My aim was to find the pressure for which the lattice parameter c of Zn2TeS (P3m1) comes to 6.708 Å with an accuracy of 0.003 Å. I did this with PBE in GPAW 26.7.0. The settings available to me were 0, 0.5, 1 and 1.5 GPa, and no others.

For a starting point I chose 0 GPa. This gave 6.743 Å. The value so far was too high. Since pressure usually shortens the lattice parameters, I moved to 0.5 GPa, which gave 6.725 Å. A linear estimate from the last two runs put the target at about 0.97 GPa. I could not use that value exactly, so I ran 1 GPa instead and obtained 6.707 Å. That is close enough to the target of 6.708 Å, and the search ended after three runs.